We seek the strain along [11-20] under uniaxial stress for which the volume per atom of GaInSb2 (P3m1) equals 30.19 Å³ within 0.03 Å³. The calculations are done with LDA using CP2K. The set of possible settings was limited to -3.6, -2.4, -1.2 and 0 %.

Run one is at 0 %, with a result of 30.75 Å³.

The value obtained so far is too high. Since stretching a crystal usually gives it more volume, the search moves to −1.2 %. This run gives 30.57 Å³.

By a linear estimate, the target lies at roughly −3.7 %. The run is made at −3.6 %, the nearest available setting. It returns 30.17 Å³.

The result is within the tolerance. No further runs are needed.